# Tuning the density of SiO2 (CdI2 type) by pressure

This search finds the pressure that brings the density of SiO2 (CdI2 type) to 4.43 g/cm³, with a tolerance of 0.10 g/cm³. All runs were done with PBEsol in the unnamed plane-wave code. Keep in mind that the calculations are available at -2, -1, 0, 3, 7, 15, 30, 50, 75 and 100 GPa and at no other settings.

Starting at 0 GPa, we obtain 3.58 g/cm³. At this point the result is too low. It is known that pressure raises the density. Following that, the next run uses 3 GPa, and the value there is 3.77 g/cm³. The last two runs suggest, by a straight line, a setting of about 13.4 GPa. At 15 GPa, the closest available, the result is 4.15 g/cm³. A linear estimate from the last two runs puts the target near 23.8 GPa. We run at 30 GPa, the closest available setting, and get 4.45 g/cm³. That meets the target within the tolerance, which ends the search after four runs.